The question is at which biaxial strain in the (0001) plane the in-plane stress of CrFeO3 (R-3) reaches −6.81 GPa, within 0.70 GPa. I answer it with PET-OMat-S calculations in UPET. My runs are limited to -2, -1, +1 and +2 %.

At +1 % the result is 3.47 GPa. The value so far is too high. Since more stretching needs more tensile stress, I moved to −2 %, which gave −7.08 GPa. The result is within tolerance of the target, so no further runs are needed. Total: two runs. Exactly −6.81 GPa would need about −1.92 %, interpolated between the runs.